**Dependence of the band gap of ZrO2 (I4_1/amd) on biaxial strain in the (110) plane**

Calculations with G0W0@PBE in VASP 6.6.1 are used to find the biaxial strain in the (110) plane at which ZrO2 (I4_1/amd) attains a band gap of 5.556 eV, to within 0.009 eV. The calculations start from structures that had already been relaxed with PBEsol. Runs can be carried out at -3, -2, -1 and 0 %, and at no other setting.

The search begins at 0 %, where the result is 5.648 eV. The value from the first run, made at the end of the available range, is too high. The search accordingly moves to the settings that remain on one side, beginning with -1 %, which gives 5.611 eV. Continuing in the same direction, the next run at -2 % gives 5.553 eV. This value lies within the tolerance of the target, so the search stops here.